Searching crystals that contain gallium for a target maximum zone-centre phonon frequency without LO shift

Which of 11 crystals that contain gallium has a maximum zone-centre phonon frequency without LO shift of 694 cm⁻¹, within 10 cm⁻¹? The maximum zone-centre phonon frequency without LO shift is calculated for one candidate at a time with PET-OMat-S in UPET.

The table lists the volume per atom of every candidate, taken from earlier calculations.

| candidate | structure | volume per atom (Å³) |
|---|---|---|
| MnGa2O4 | spinel | 11.3 |
| Sc3AlGaN5 | Cm | 10.7 |
| Ga2Se2S | Imm2 | 25.4 |
| Al4GaAs5 | Cm | 23.6 |
| Ga2AgAs2 | Cmmm | 20.2 |
| Ga2BAsP2 | I-4m2 | 18.3 |
| LiGaTe2 | R3m | 30.8 |
| GaIn3BN5 | R3m | 13.2 |
| Y5GaN6 | P-6m2 | 16.5 |
| AlGa2Co2 | P-3m1 | 13.8 |
| AlGa6As4P3 | R3m | 22.5 |

Previous work on crystals that contain gallium shows that their volumes per atom and maximum zone-centre phonon frequencies without LO shift mostly move in opposite directions, which guides the selection.

Starting with MnGa2O4, we obtain a maximum zone-centre phonon frequency without LO shift of 662 cm⁻¹. This is too low, so a crystal with a smaller volume per atom is next: Sc3AlGaN5, with 10.7 Å³. It gives 688 cm⁻¹. Its value matches the target of 694 cm⁻¹ within the tolerance, so this is the crystal the search looked for.